The target is a density of states near the Fermi level of 0.282 states/eV per atom, within 0.010 states/eV per atom, and the candidates are 13 crystals that contain niobium. Calculations with HSE06 in the unnamed plane-wave code are run for one of them at a time. Before choosing, we list the mean nearest-neighbour distance of each candidate, which earlier calculations have already provided.

```
candidate          mean nearest-neighbour distance (Å)
Nb2V3Mo (R-3m)                                  2.6671
TiNbAlC (P-3m1)                                 2.3163
NbAl2W5 (P-4m2)                                 2.5633
Ti2Nb2CN3 (P4mm)                                2.1144
NbO2 (I4_1/amd)                                 1.9965
NbN (WC type)                                   2.2167
NbO2 (P4_2/mnm)                                 1.9867
TiNb2CN2 (I4/mmm)                               2.1102
TaNb3 (Fm-3m)                                   2.8532
Nb2AlC (R-3m)                                   2.3498
Nb2CuRu (Cmmm)                                  2.7423
Ta2NbRuN4 (Pmm2)                                2.0890
HfTa2NbN4 (Pmm2)                                2.2149
```

We are guided by earlier results for crystals that contain niobium, in which those with a larger mean nearest-neighbour distance mostly show a higher density of states near the Fermi level. We start with TaNb3, which gives 1.159 states/eV per atom. We are above the target, so we move to a smaller mean nearest-neighbour distance and take NbO2 (P4_2/mnm) (1.9867 Å). The result is 0.281 states/eV per atom. So this is the crystal in question, and no further candidates need to be checked.